Matching a wanted density of states near the Fermi level among crystals of space group P4/mmm that contain cobalt

We have 9 crystals of space group P4/mmm that contain cobalt and want one with a density of states near the Fermi level of 0.5 states/eV per atom, give or take 0.1 states/eV per atom. Each candidate gets its own LDA calculation in VASP. A prior relaxation with PBE fixes the crystal structures used here.

For each candidate, the table lists the mean atomic mass, which is known beforehand.

```
candidate  mean atomic mass (u)
CoMo                         77
Fe2CoNi                      57
AlGaCo2                      54
Al3Co                        35
CoNi2Pd                      71
CoNiSi4                      38
Fe2Co2N                      49
CoPdRu2                      92
Fe2CoPd                      69
```

Earlier data on crystals of space group P4/mmm that contain cobalt suggest that the mean atomic mass and the density of states near the Fermi level rise together: a higher mean atomic mass mostly comes with a higher density of states near the Fermi level. The choice of candidates follows this. The search starts with CoPdRu2. Its density of states near the Fermi level is 1.4 states/eV per atom. Too high. We turn to Fe2Co2N, whose mean atomic mass is lower at 49 u, and obtain 1.1 states/eV per atom. That is too high, so we pick a crystal with a lower mean atomic mass: Al3Co, with 35 u. It gives 0.5 states/eV per atom. This is the crystal the search is after, found after three runs.